## Screening of crystals with the spinel structure for a specified band gap

Among 8 crystals with the spinel structure, a crystal with a band gap of 6.304 eV, within 0.200 eV, was sought by calculating the band gap of one candidate after another with mBJ in VASP. The crystal structures used in these calculations had previously been relaxed with PBE. The candidates are listed below together with their known mean atomic masses.

| candidate | mean atomic mass (u) |
|---|---|
| In2CdSe4 | 93.99 |
| Zn2SnO4 | 44.78 |
| MgGa2O4 | 32.54 |
| ZnGa2O4 | 38.40 |
| Al2CdSe4 | 68.89 |
| Zn2PbO4 | 57.42 |
| Na2WO4 | 41.97 |
| In2CdO4 | 58.01 |

Earlier results for crystals with the spinel structure show that those with a higher mean atomic mass mostly have a smaller band gap, and this trend guided the choice. Starting with In2CdSe4, the calculation gives a band gap of 1.286 eV. The result lies below the target, and the search moves to a lower mean atomic mass. For Na2WO4 (41.97 u) the calculation yields 6.207 eV. Its result meets the target of 6.304 eV within the tolerance, which identifies it as the crystal sought.